The strain along [0001] under uniaxial stress at which the volume per atom of GaInSbN (R3m) equals 22.409 Å³ within 0.010 Å³ is sought. Calculations are carried out with PET-OMat-S in UPET 0.3.1. Runs are restricted to the settings -2.4, -1.6, -0.8 and 0 %.

The search is started at −1.6 %, where 22.207 Å³ is found. The value obtained so far is too low. Since stretching a crystal usually gives it more volume, the next run is made with −0.8 %, which gives 22.302 Å³.

A straight line through the last two runs reaches the target at about +0.10 %. The nearest available setting, 0 %, is used next and gives 22.402 Å³. The search therefore ends, the target of 22.409 Å³ having been reached within the tolerance after three runs.